Matching a required ionisation energy within films that contain silicon

An ionisation energy of 7.18 eV, to within 0.10 eV, is sought among 10 films that contain silicon. One candidate at a time is calculated with PW91 in SIESTA 5.4.2. The calculations were performed on structures previously relaxed at the PBEsol level.

For each candidate, the band gap from earlier calculations is given in the table below.

```
candidate       crystal structure                    film  band gap (eV)
TiSiC2(11-20)              P6_3mc                   8.1 Å            0.6
SiGeO4(001)                P2_1/c                   9.4 Å            2.4
Si2N2O(010)                Cmc2_1                  11.0 Å            3.1
Si4PN3O2(110)                   –   9 Å, P at the surface            1.9
SiO2(0001)                 P3_221                   5.5 Å            3.6
Si3GeSn2(100)               I-4m2         4.1 Å, H-capped            1.5
Sc2TiSiO7(010)                 Cm                  13.0 Å            3.8
Si7Sn(010)                   Cmm2        19.0 Å, H-capped            0.4
Si4AsN3O2(110)                  –  9 Å, As at the surface            0.9
In2Si2O7(110)                C2/m                  15.6 Å            2.3
```

Among films that contain silicon, those with a larger band gap have mostly been found to have a higher ionisation energy as well. The choice is guided accordingly.

The first crystal calculated is SiO2(0001), with an ionisation energy of 8.35 eV. As the value lies above the target, SiGeO4(001) is selected, having a smaller band gap of 2.4 eV. It gives 7.11 eV. The target, 7.18 eV, is met by this crystal, which is therefore the one sought.